**Finding the share of Se replaced by Te that gives ZnSe (zinc blende) a chosen entropy at 298 K**

At which share of Se replaced by Te does the entropy at 298 K of ZnSe (zinc blende) reach 40.01 J/(K·mol of atoms), to within 0.20 J/(K·mol of atoms)? Calculations with PBEsol in VASP are used to find out. Runs are possible at 0, 25, 50, 75 and 100 % and at no other settings.

We begin at 100 %, which gives 40.90 J/(K·mol of atoms). With the first setting already at the limit of the range and its result too high, every remaining candidate lies on one side. Next in line is 50 %, with a result of 38.75 J/(K·mol of atoms). A linear estimate from the last two runs puts the target at roughly 79 %. We therefore run at 75 %, the closest available setting, and obtain 39.87 J/(K·mol of atoms). Since this is close enough to 40.01 J/(K·mol of atoms), the search ends at this point.

For reference, the runs are gathered below in the sequence in which they were performed.

| share replaced (%) | entropy at 298 K (J/(K·mol of atoms)) |
|---|---|
| 100 | 40.90 |
| 50 | 38.75 |
| 75 | 39.87 |